## Searching crystals of space group Fm-3m for a given density of states near the Fermi level

This section looks for one among 9 crystals of space group Fm-3m with a density of states near the Fermi level of 0.748 states/eV per atom, within 0.020 states/eV per atom. Candidates are calculated one at a time with PBE+U in GPAW. These calculations start from structures relaxed with PBEsol. The mean atomic mass is already known for all candidates. It is given in the table below.

| candidate | mean atomic mass (u) |
|---|---|
| Ba2CuWO6 | 62 |
| Sr2FeCoO6 | 39 |
| Cs2LiMnF6 | 44 |
| Sr2FeCuO6 | 39 |
| Fe2SnPbO6 | 53 |
| Sr2CuSbO6 | 46 |
| CuWPb2O6 | 76 |
| CaLaCo2O6 | 39 |
| Rb2KVF6 | 37 |

Earlier results for crystals of space group Fm-3m show that those with a higher mean atomic mass mostly have a lower density of states near the Fermi level. This guides the choice.

The first calculation is for Sr2FeCuO6. Its density of states near the Fermi level is 0.478 states/eV per atom. Since this is too low, Rb2KVF6 is chosen next. Its mean atomic mass, 37 u, is lower. It gives 0.753 states/eV per atom. That matches the target. No further crystal needs to be checked.